Using PBE in SIESTA, we calculate the work function of 12 films that contain iridium one by one until a value of 4.809 eV, within 0.040 eV, is found. Values of mean nearest-neighbour distance for all candidates, known from earlier calculations, are collected in the table below.

| candidate | crystal structure | film | mean nearest-neighbour distance (Å) |
|---|---|---|---|
| CoNi2CuIr(001) | – | 12 Å, Ir at the surface | 2.45 |
| NiIrRu2(110) | – | 8 Å, Ni at the surface | 2.54 |
| TiIrSi2(010) | P2_1/m | 4.0 Å | 2.52 |
| NiIrSi2(100) | Pmn2_1 | 5.2 Å | 2.32 |
| IrRu2Ge(110) | – | 8 Å, Ge at the surface | 2.66 |
| IrTe2(10-10) | CdI2 type | 10.2 Å | 2.64 |
| PtIrO4(010) | Cmmm | 6.5 Å | 1.98 |
| AlCoIrGe(110) | – | 8 Å, Ge at the surface | 2.51 |
| LaIrSi3(100) | I4mm | 8.6 Å | 2.54 |
| Ir5Se2O8(100) | – | 11 Å, Se at the surface | 2.03 |
| IrO2(001) | rutile | 7.9 Å | 1.94 |
| TiAlCoIr(110) | – | 8 Å, Ti at the surface | 2.51 |

The choice of candidates follows a trend from earlier results for films that contain iridium: a larger mean nearest-neighbour distance mostly comes with a smaller work function.

As the first candidate, IrRu2Ge(110) has a work function of 4.300 eV. The value is too low. We therefore turn to CoNi2CuIr(001), whose mean nearest-neighbour distance is smaller at 2.45 Å, and obtain 4.841 eV. With a result matching 4.809 eV, this crystal is the one sought, identified after two runs.